The question is which strain along [1-100] under uniaxial stress gives ZrSnSeS3 (P3m1) a transverse strain of 0.342 %, within 0.030 %. It was answered by calculations with PBE+D3(BJ) in VASP. Calculations are available only at the following settings: -1.5, -0.75, +0.75 and +1.5 %.

A first calculation at +1.5 % yields -0.343 %.

The value so far is too low. Since a crystal that is stretched in one direction usually shrinks across it, the next setting to try is +0.75 %, which gives -0.172 %.

From the last two runs, a linear estimate places the target at about -1.50 %. At -1.5 %, the closest available setting, the result is 0.351 %.

This is within the tolerance of the target, so the search stops here after three runs.